**Screening crystals that contain sulfur for a target band gap**

Among 14 crystals that contain sulfur, which one has a band gap equal to 2.772 eV, to within 0.080 eV? We answer this by calculating the band gap of candidates in turn, using G0W0@PBE in VASP. Before these calculations were made, each structure was relaxed using PBEsol.

We start from the following table, which gives the known mean atomic mass of each candidate.

| candidate | structure | mean atomic mass (u) |
|---|---|---|
| Pb2SeS | P4/mmm | 131 |
| RbBiS2 | R-3m | 90 |
| Na3LiS4 | P-6m2 | 26 |
| CsInP2S6 | Imm2 | 50 |
| MgPbS2 | Pmmn | 74 |
| CdS | P6_3mc | 72 |
| LaYS3 | P3m1 | 65 |
| RbInS2 | I-42d | 66 |
| La2TeS2 | I4/mmm | 94 |
| MgBeHgS3 | P3m1 | 55 |
| AlInS3 | P6_3/mmc | 48 |
| MgZnHgS3 | P3m1 | 64 |
| Na4SeS | P4/mmm | 34 |
| MgGeSeS | R3m | 52 |

We are guided by earlier results for crystals that contain sulfur: within this group, a higher mean atomic mass mostly goes with a smaller band gap.

Take MgBeHgS3 first. Its calculated band gap is 2.135 eV.

To bring the value up, we move to Na3LiS4, whose mean atomic mass of 26 u is lower. Its result is 2.794 eV.

This is the crystal we were looking for, so the search ends here.